**Search over biaxial strain in the (0001) plane for a wanted band gap of Cd5PbSe6 (P3m1)**

At which biaxial strain in the (0001) plane does the band gap of Cd5PbSe6 (P3m1) come to 1.446 eV, within 0.020 eV? Calculations with HSE06@PBE, run in GPAW, are used to settle this. Before these calculations, the crystal structures had been relaxed with a different method, PBE. No runs can be made between the listed settings, which are -1.2, 0, +1.2 and +2.4 %.

The initial run is made at 0 % and returns 1.380 eV.
As the result is too low and the direction of change is not yet known, the workflow tries +1.2 % next and obtains 1.278 eV.
A linear estimate based on the last two runs gives about -0.8 %, and the run at the nearest available setting, -1.2 %, results in 1.451 eV.
The result is within the tolerance, so the workflow accepts it and stops the search.

The table below lists every run described above, in the order in which it was made.

```
strain (%)	band gap (eV)
0	1.380
1.2	1.278
-1.2	1.451
```